## Reaching a set volume per atom in HfTi2Nb2N5 (R-3m) by adjusting the strain along [11-20] under uniaxial stress

For HfTi2Nb2N5 (R-3m), the strain along [11-20] under uniaxial stress is varied until the volume per atom reaches 10.483 Å³ within 0.010 Å³. Each run is a PET-MAD-S 1.6 calculation in UPET 0.3.1. No values are stored for settings other than -2.4, -1.2, 0, +1.2 and +2.4 %.

A first calculation at −1.2 % yields 10.438 Å³. It is known that stretching a crystal usually gives it more volume. With the current value too low, the next setting is +1.2 %, and it gives 10.536 Å³. A linear estimate from the previous two runs gives about −0.1 %. Next comes 0 %, the nearest available setting, with 10.487 Å³. Since this lies within the tolerance of the target, no further runs are needed.